The question here: at what pressure does the volume per atom of SiC (P6_3mc) reach 10.14 Å³, within 0.03 Å³? We answer it with MACE-MPA-0 calculations in MACE. Calculations can be done at 0, 5, 10 and 15 GPa and at no other settings.

Starting at 0 GPa, we obtain 10.58 Å³. The current value is too high. From physics, pressure lowers the volume per atom, so the search moves on to 10 GPa. The result is 10.14 Å³. This lands close enough to 10.14 Å³, and we stop.